This search aims to find which of 13 crystals of three elements reaches a maximum zone-centre phonon frequency without LO shift of 443 cm⁻¹, to within 20 cm⁻¹. The calculations use PET-OMAD-S in UPET, one crystal after another. The table below gathers the volume per atom of each candidate, taken from earlier calculations.

```
candidate         structure  volume per atom (Å³)
Ta2NbC3               P-3m1                10.974
Y2AuP3                P-6m2                20.635
InP2N3                   Cm                14.406
HfNbSi2              Pmc2_1                15.881
NaTlO2                 R-3m                13.526
NbW3Si4                Pmm2                14.905
ZrHf3N4               Pm-3m                11.466
AlInTe2              I4/mcm                28.897
ZnSiO3                  R-3                 9.009
MgCu2N2               P-3m1                10.166
Si3Ge4Pb               P3m1                23.504
VGaO4                  Cmmm                 9.817
SnPbO3     cubic perovskite                13.521
```

Earlier results for crystals of three elements offer a useful guide: among them, a larger volume per atom mostly goes with a lower maximum zone-centre phonon frequency without LO shift. That pattern shapes the choice of which candidate to try.

To start with, Y2AuP3 is calculated and gives 277 cm⁻¹.

Being too low, the result points towards a smaller volume per atom, so HfNbSi2 is tried next. Its volume per atom is 15.881 Å³, and it yields 419 cm⁻¹.

Drawing a straight line through the two latest results suggests a volume per atom of roughly 15.078 Å³. The nearest remaining candidate is NbW3Si4, at 14.905 Å³, which yields 440 cm⁻¹.

That is within the tolerance, so this crystal is the one the search was looking for, found after three runs.